Finding the biaxial strain in the (010) plane that gives ScInCu2O4 (C2/m) a target density

For ScInCu2O4 (C2/m), the biaxial strain in the (010) plane is varied until the density reaches 5.34 g/cm³ within 0.01 g/cm³. All runs use PBEsol+U in SIESTA. The workflow accepts 0, +1, +2 and +3 % as settings and no others.

At 0 %, the first run yields 5.46 g/cm³.

+2 % is chosen next because the value is too high and stretching a crystal usually lowers its density. The calculation returns 5.34 g/cm³. With this result inside the tolerance, the workflow finishes after two runs.